The question: at which biaxial strain in the (001) plane does the mean nearest-neighbour distance of Ga4In2As5P (Pm) reach 2.457 Å, within 0.001 Å? We answer it with PET-MAD-S 1.6 calculations in UPET. The available settings are 0, +0.8, +1.6 and +2.4 %. No other values can be run.

Starting at +1.6 % gives 2.463 Å. The value so far is too high. Since stretching a crystal usually moves its atoms apart, the next setting is +0.8 %. It gives 2.457 Å. The result lies within the tolerance, so the search is over.